### Which of the crystals of two elements has the wanted longitudinal speed of sound

The task is to find, among 10 crystals of two elements, a crystal with a longitudinal speed of sound of 6.32 km/s, give or take 0.20 km/s. We compute the candidates one by one with PET-MAD-S 1.6 in UPET. For each candidate, the volume per atom is known from earlier calculations:

| candidate | volume per atom (Å³) |
|---|---|
| HfRu (CsCl type) | 16.989 |
| Ga13C2 (R-3m) | 19.485 |
| MgS (wurtzite) | 22.715 |
| MgTe (P6_422) | 30.180 |
| CoSi2 (fluorite) | 12.471 |
| Hf2Rh (I4/mcm) | 19.228 |
| AgSn3 (Cu3Au type) | 24.416 |
| LiAl (Fd-3m) | 15.894 |
| CsBr (rock salt) | 48.900 |
| Si11Sn5 (Pm) | 24.304 |

Among crystals of two elements, volume per atom and longitudinal speed of sound mostly move in opposite directions: a larger volume per atom tends to mean a lower longitudinal speed of sound. This guides our choice.

We start with LiAl, which gives 7.39 km/s.

Too high. Next is MgS, whose volume per atom is larger, at 22.715 Å³. The result is 6.39 km/s.

That is the crystal we were after. The search ends.